Search over the strain along [0001] under uniaxial stress for Ga3AlN4 (P3m1), target mean nearest-neighbour distance 1.949 Å, tolerance 0.001 Å. Method PET-OMat-S, program UPET. The calculations can be done at -1, 0, +1 and +2 % and at no other settings.

Run 1, at 0 %, gives 1.941 Å. The value is too low. Stretching a crystal usually moves its atoms apart, so the search moves to +1 %, which gives 1.945 Å. A linear estimate gives about +2.0 %. Run at +2 %, nearest possible: 1.949 Å. That meets the target 1.949 Å within tolerance. Search stopped after three runs.